Determination of the strain along [0001] under uniaxial stress that yields a target mean nearest-neighbour distance in GePb3C2 (P3m1)

At which strain along [0001] under uniaxial stress does the mean nearest-neighbour distance of GePb3C2 (P3m1) come to 2.370 Å, within 0.001 Å? This is determined from PBEsol calculations carried out in Quantum ESPRESSO. Within the present scheme, calculations are possible exclusively at 0, +1.5, +3 and +4.5 %.

The initial run is made at 0 % and yields 2.362 Å.

The current value is too low. It is known that stretching a crystal usually moves its atoms apart. The search therefore moves to +1.5 %, which yields 2.370 Å. The result is within the tolerance, so the search is complete after two runs.